Target: a Young's modulus of 76.94 GPa, within 4.00 GPa. Candidates: 10 crystals of space group I-4m2 that contain arsenic. Method: PBEsol in the unnamed plane-wave code, one candidate per run. From earlier calculations, the formation energy is known for each candidate. The values are:

| candidate | formation energy (eV/atom) |
|---|---|
| Al5As2P3 | −0.52 |
| Lu2VAsO8 | −2.73 |
| Ga2InAs3 | −0.26 |
| In2CuAsTe2 | −0.21 |
| In2CuAsSe2 | −0.32 |
| SrNiAgAs2 | −0.49 |
| GaIn2SbAs2 | −0.14 |
| AlIn4As3P2 | −0.24 |
| In2CuAsS2 | −0.38 |
| LuScAs2O8 | −2.36 |

Among crystals of space group I-4m2 that contain arsenic, a higher formation energy has mostly gone with a lower Young's modulus in earlier results. The search uses this as a guide.

1. The search starts with GaIn2SbAs2, which gives 66.64 GPa.
2. The result falls short of the target. Next comes In2CuAsS2, whose formation energy is lower at −0.38 eV/atom. Result: 66.89 GPa.
3. Since the value is below the target, the search moves to a lower formation energy. Al5As2P3, at −0.52 eV/atom, yields 109.89 GPa.
4. Above target, so the next candidate is SrNiAgAs2, with a higher formation energy of −0.49 eV/atom. It gives 79.70 GPa.

This crystal is the one sought, and the search stops after four runs.